Exercise: at which biaxial strain in the (111) plane does the maximum zone-centre phonon frequency without LO shift of SrH2 (fluorite) reach 845.3 cm⁻¹, within 2.0 cm⁻¹? We answer this with PBEsol calculations in VASP 6.6.1. Consider only -2.4, -1.2, 0, +1.2 and +2.4 %, since runs at any other setting are not possible here.

A first calculation at 0 % gives 858.8 cm⁻¹. The value is above the target, and a single point gives no direction. We therefore try +1.2 %, which gives 852.9 cm⁻¹. From the last two runs, a linear estimate gives +2.7 %. The run at the nearest setting, +2.4 %, yields 846.3 cm⁻¹. The result is within the tolerance of the target value, so no further run is needed. The search took three runs.